Finding the pressure that gives TaWMo2Si8 (Cmm2) a target lattice parameter c

This section finds the pressure that gives TaWMo2Si8 (Cmm2) a lattice parameter c of 9.050 Å. The tolerance is 0.004 Å. r2SCAN+rVV10 calculations in VASP 6.6.1 are used. The available settings are 0, 1.5, 3 and 6 GPa. No other settings can be run.

We start at 0 GPa. The result is 9.095 Å. The current result is too high. It is known that pressure usually shortens the lattice parameters. This points to 1.5 GPa, which gives 9.072 Å. From a straight line through the last two points, the target lies at about 2.9 GPa. The run at 3 GPa gives 9.051 Å. This value is within the tolerance of the target. The search took three runs in total.

Runs, in the order they were made:

| pressure (GPa) | c (Å) |
|---|---|
| 0 | 9.095 |
| 1.5 | 9.072 |
| 3 | 9.051 |